We want the pressure at which CoNiMo2P2 (P-62m) has a mean nearest-neighbour distance of 2.274 Å, to within 0.001 Å. The runs below use PBE in VASP. Keep in mind that the calculations are available at 0, 1.5, 3, 4.5 and 6 GPa and at no other settings.

A first calculation at 0 GPa returns 2.284 Å. The current value is too high, and pressure usually brings the atoms closer together. This points to 3 GPa as the next setting. The run gives 2.277 Å. A straight line through the last two runs reaches the target at about 4.3 GPa. The nearest available setting is 4.5 GPa, which gives 2.274 Å. This is acceptably close to the target of 2.274 Å, so the search is complete.

All of the runs discussed so far are summarised below, in the order in which they were performed.

| pressure (GPa) | mean nearest-neighbour distance (Å) |
|---|---|
| 0 | 2.284 |
| 3 | 2.277 |
| 4.5 | 2.274 |